This entry records the search for the share of Zn replaced by Cd at which the mean nearest-neighbour distance of ZnO (wurtzite) reaches 2.0089 Å, within 0.0070 Å. Each run is an HSE06 calculation performed in the unnamed code. Calculations are available only at the following settings: 0, 33.3, 50, 83.3 and 100 %.

Starting at 83.3 %, the value obtained is 2.1033 Å. As the result exceeds the target and the direction of change is not yet known, a further run follows at 50 %, giving 2.0289 Å. A linear estimate based on the last two results places the target near 41 %. The closest setting that can be used is 33.3 %, and it yields 2.0126 Å. The deviation from the target is within the tolerance, and the search stops here.